Target: an estimated Vickers hardness of 27.79 GPa, with a tolerance of 0.10 GPa, from a pool of 10 crystals of space group P3m1. We calculate candidates one by one with PBE in GPAW.

We already have the bulk modulus for all candidates from earlier calculations. Here they are.

```
candidate,bulk modulus (GPa)
Al2InSb3,46
Si5Sn,75
Al3SbAsP,63
SiC,214
Al2InAs3,61
AlInAs2,57
Si3Sn,68
Al2SbAs,56
GaAlSb2,48
Al2InP3,74
```

Earlier results for crystals of space group P3m1 show that those with a higher bulk modulus mostly have a higher estimated Vickers hardness. We use this to choose the next candidate. The first candidate is Al2InP3, and its estimated Vickers hardness comes out as 6.14 GPa. Too low. We move to a higher bulk modulus and take SiC, with 214 GPa, which gives 27.81 GPa. This is the crystal we were after, found after two runs.